The search seeks, among 11 crystals of space group F222 that contain silicon, one with a density of 5.232 g/cm³ to within 0.100 g/cm³, calculating each candidate in turn with PET-MAD-S 1.6 in UPET.

The table lists the known mean atomic mass of every candidate.

```
candidate   mean atomic mass (u)
TiWSi4                      57.3
TiNbSi4                     42.2
TiSiGe                      49.5
ZrWSi4                      64.6
HfTiSi4                     56.4
TiVSi2Ge2                   50.0
ZrTaSi4                     64.1
HfWSi4                      79.1
TiMoSi4                     42.7
NbWSi4                      64.8
TiNbSi2Ge2                  57.0
```

The choice is guided by earlier results for crystals of space group F222 that contain silicon, in which the density is mostly higher where the mean atomic mass is higher. TiNbSi4 is taken first and gives 4.930 g/cm³. Since the value is too low, TiMoSi4 follows, with its higher mean atomic mass of 42.7 u. The result is 5.263 g/cm³. This crystal is therefore the one sought, and the search ends.